For CdF2 (fluorite), we search for the strain along [110] under uniaxial stress that gives a mean nearest-neighbour distance of 2.3263 Å within 0.0030 Å. The runs use PET-OMat-S in UPET 0.3.1. Calculations are available only at -4.5, -3, -1.5 and 0 %.

The first run, at 0 %, gives 2.3777 Å. Because stretching a crystal usually moves its atoms apart, a result that is too high points to -3 %. That setting gives 2.3418 Å. A linear estimate from the last two runs gives about -4.3 %. We run at -4.5 %, the closest setting, and obtain 2.3253 Å. This value is close enough to 2.3263 Å. The search is complete after three runs.